## Finding the strain along [0001] under uniaxial stress that gives HfTi2V2N5 (R-3m) its wanted density

This search targets a density of 7.65 g/cm³, within 0.01 g/cm³, for HfTi2V2N5 (R-3m). The variable is the strain along [0001] under uniaxial stress, and PET-OMat-S calculations in UPET supply each value. Runs are available at -1.6, -0.8, 0, +0.8 and +1.6 % and at no other settings.

The search starts at −0.8 %, where the result is 7.62 g/cm³. The search now has a value that is too low. Because stretching a crystal usually lowers its density, it turns to −1.6 %, and this run produces 7.65 g/cm³. This meets the target of 7.65 g/cm³ within the tolerance, so no further runs are needed.